The task is to pick out, from 17 crystals of four elements, one that has a formation energy of -1.9471 eV/atom within 0.1000 eV/atom. We calculate the formation energy for a single candidate at a time with SevenNet-l3i5, run in SevenNet. The mean nearest-neighbour distance of each candidate is already known from earlier calculations, and the table below lists it.

| candidate | structure | mean nearest-neighbour distance (Å) |
|---|---|---|
| CuPtIrRu | P4mm | 2.68 |
| Ba2Bi2Se3O2 | C2/m | 2.52 |
| NaLiTi4O8 | F-43m | 2.03 |
| Cd5TeSe2S2 | Imm2 | 2.64 |
| TaMoSi2Ge2 | C2/m | 2.69 |
| PtIr2RuSi4 | Pm | 2.44 |
| Ba2ZrSnO6 | Fm-3m | 2.28 |
| CoPtRu2Si8 | R3m | 2.37 |
| YCd4BiO4 | P4/mmm | 2.37 |
| MnFe3CoPd3 | Pmm2 | 2.55 |
| MgHfTa2O8 | C2 | 1.95 |
| Ca6As2I3Br3 | P-4m2 | 3.00 |
| HfSnPb2O6 | P4/mmm | 2.24 |
| Fe6Co2NiPt3 | Amm2 | 2.48 |
| ZnCdSn2O6 | Cm | 2.05 |
| Sr2TiSnO6 | P4mm | 2.11 |
| TaNbMo2P4 | P3m1 | 2.49 |

To choose among the candidates, we rely on earlier results for crystals of four elements. In those, a larger mean nearest-neighbour distance has mostly been accompanied by a higher formation energy.

We begin with TaNbMo2P4, whose formation energy comes out as -0.8656 eV/atom. This is too high, so we next try a crystal with a smaller mean nearest-neighbour distance: HfSnPb2O6, whose mean nearest-neighbour distance is 2.24 Å. It gives -1.9630 eV/atom. So this is the crystal we were looking for, with a result close enough to -1.9471 eV/atom. The search took two runs.